I looked for a Debye temperature of 464.6 K, within 10.0 K, among 13 elemental crystals. Each candidate was calculated in turn, using PET-OMAD-S in UPET.

Below is what earlier calculations give for the volume per atom of each candidate.

```
candidate	volume per atom (Å³)
Zr (hcp)	22.46
Pb (fcc)	30.06
Mo (bcc)	15.33
Tl (bcc)	28.49
Ge (Pm-3m)	18.86
Ir (fcc)	14.03
Li (hcp)	20.25
Li (R-3m)	20.17
Bi (Pm-3m)	33.33
Ir (hcp)	14.04
Pt (fcc)	15.00
Ge (diamond)	22.80
Be (fcc)	7.92
```

Among elemental crystals, a larger volume per atom mostly goes with a lower Debye temperature. That guides the choice here.

I started with Tl, which gave 76.3 K. That falls short. A crystal with a smaller volume per atom should help, so I ran Ge (Pm-3m), whose volume per atom is 18.86 Å³. It gave 254.7 K. Too low. Next was Ir (fcc), with a smaller volume per atom of 14.03 Å³. The result was 462.1 K. This one fits, so I stopped here.